Which biaxial strain in the (100) plane puts the density of Ga3InP4 (Cm) at 4.160 g/cm³, within 0.010 g/cm³? Calculations with PET-MAD-S 1.6 in UPET settle it. Runs are only available at 0, +1.2, +2.4 and +3.6 %.

First run at 0 %, result 4.318 g/cm³.

Since stretching a crystal usually lowers its density and the value so far is too high, +2.4 % is the next setting to try. It gives 4.164 g/cm³.

4.164 g/cm³ at +2.4 % is close enough to 4.160 g/cm³. That took two runs.